### Adjusting the pressure to reach a target volume per atom in Lu2Si2O7 (C2/m)

Here we search for the pressure that gives Lu2Si2O7 (C2/m) a volume per atom of 11.788 Å³, to within 0.050 Å³. The calculations are done with PBE0-1/3, using the unnamed code. It helps to know from the start that runs are possible only at 0, 4, 8, 12 and 16 GPa and at no setting in between.

As a starting point we choose 0 GPa, and the calculation gives 12.530 Å³. Let us use what we know from physics. The current value is too high, and pressure lowers the volume per atom. That points us toward 4 GPa, and the calculation gives 12.229 Å³. The last two runs define a straight line, and that line reaches the target near 9.9 GPa. The closest setting on offer is 8 GPa. It gives 11.948 Å³. If we draw a straight line through the last two results, it meets the target at roughly 10.3 GPa. We take the closest available setting, 12 GPa, and get 11.679 Å³. The search ends without a matching setting. The target of 11.788 Å³ lies between the results for 8 GPa and 12 GPa, which are neighbouring settings, but neither result is within the tolerance. The closer of the two is 12 GPa, with 11.679 Å³. A straight line between the two results would reach the target at about 10.4 GPa.